Using VASP 6.6.1 and rev-vdW-DF2, the density of 9 crystals of four elements is calculated one candidate at a time until a value of 4.193 g/cm³ within 0.080 g/cm³ is found. For every candidate, the mean atomic mass is available in advance, as listed here.

| candidate | structure | mean atomic mass (u) |
|---|---|---|
| TaMoTeS3 | P3m1 | 83.4 |
| Zn2GePbO4 | P4mm | 59.3 |
| NbSn3Se3S5 | P3m1 | 70.5 |
| Ge8TeSe5S2 | Pm | 73.0 |
| HfMoTeSe3 | P3m1 | 106.5 |
| VCuP2Se6 | C2 | 65.0 |
| GeAs2Te2S2 | R3m | 77.4 |
| TiSn3Se5S3 | P3m1 | 74.6 |
| SiSnSe2F2 | Pmn2_1 | 57.1 |

For crystals of four elements, earlier results indicate that the density is mostly higher where the mean atomic mass is higher. Candidates are chosen accordingly. The search starts with Ge8TeSe5S2, which gives 5.138 g/cm³. A lower mean atomic mass is sought because the last value is too high. The candidate Zn2GePbO4 (59.3 u) is taken and gives 6.133 g/cm³. A step away from the target is seen for Zn2GePbO4, against the rule of thumb. The mean atomic mass is thus not all that matters. The search is resumed. With the result too high, SiSnSe2F2 is calculated next, as its mean atomic mass of 57.1 u is lower. The value obtained is 4.205 g/cm³. The target of 4.193 g/cm³ is met, so this is the crystal that was looked for.